**What biaxial strain in its plane gives MnBi2S4 (single layer) the mean nearest-neighbour distance we are after**

You wanted to know what biaxial strain in its plane brings the mean nearest-neighbour distance of MnBi2S4 (single layer) to 2.655 Å, give or take 0.001 Å. I ran PBEsol calculations in VASP 6.6.1 to find out. We can run at -1, -0.5, 0, +0.5 and +1 %, but not at anything in between or beyond those.

I started at −0.5 %, which gave 2.645 Å. Because stretching a crystal usually moves its atoms apart, a value that is too low tells you which side of the range to search. I therefore went to +0.5 % and got 2.654 Å. That falls within the tolerance, so no further runs were needed.